We ask which of 12 crystals of four elements has a formation energy of −1.638 eV/atom, within 0.060 eV/atom, and calculate the formation energy one candidate at a time with PBE in VASP. The following table lists the mean atomic mass, known beforehand for every candidate.

| candidate | structure | mean atomic mass (u) |
|---|---|---|
| Hf2NbCN2 | P-3m1 | 82 |
| CoPdRu2Si8 | P4mm | 49 |
| GaTlTeSe | P4/mbm | 120 |
| LaSc4Al2N7 | I4mm | 34 |
| Ca2Al6Ga6Ni5 | R-3m | 50 |
| Ga10SbAsP8 | Pm | 57 |
| LiCrC2O6 | R32 | 18 |
| CdCu3Ge4O8 | Pm | 45 |
| InNiCuAg | P4/mmm | 86 |
| PrMg2In2Fe | P-62m | 79 |
| AlIn4As4P | R3m | 82 |
| Ca2ZrTiO6 | Pmm2 | 32 |

Earlier work on crystals of four elements shows the formation energy mostly rising together with the mean atomic mass, so candidates with a higher mean atomic mass are expected to have a higher formation energy.

1. Our first calculation, on GaTlTeSe, returns −0.460 eV/atom.
2. Since the value lies above the target, we choose a lower mean atomic mass and calculate Hf2NbCN2 (82 u), which gives −1.293 eV/atom.
3. A linear estimate from the last two results suggests a mean atomic mass of about 66 u. Among those left, Ga10SbAsP8 is closest with 57 u. Its result is −0.355 eV/atom.
4. With Ga10SbAsP8, the value moves away from the target despite the rule of thumb. The mean atomic mass is thus not the only factor, and we go on. Since the value lies above the target, we choose a lower mean atomic mass and calculate LiCrC2O6 (18 u), which gives −1.613 eV/atom.

That matches the target of −1.638 eV/atom, and the search stops after four runs.